This section asks which of 8 crystals of space group P-6m2 reaches a band gap of 1.18 eV, to within 0.10 eV. Candidates are calculated one by one with HSE03 in VASP. Before these calculations, all structures were relaxed with r2SCAN. Each candidate's mean atomic mass is already available. The values are given below.

| candidate | mean atomic mass (u) |
|---|---|
| Cu4As2Se | 69.00 |
| Ba2CuAuAs2 | 114.17 |
| Cd4As2Se | 96.92 |
| BaSrPt2O6 | 71.11 |
| Mg4As2Se | 46.58 |
| Na3AgC2O6 | 24.74 |
| Zn4As2Se | 70.05 |
| Ca4As2Se | 55.59 |

For crystals of space group P-6m2, earlier results link mean atomic mass and band gap. Those with a higher mean atomic mass mostly have a smaller band gap. This relation guides the choice.

1. Beginning with Zn4As2Se, the calculated band gap is 0.00 eV.
2. Since the result is too low, Mg4As2Se is chosen next for its lower mean atomic mass of 46.58 u. It yields 1.12 eV.

This crystal is therefore the one that was sought.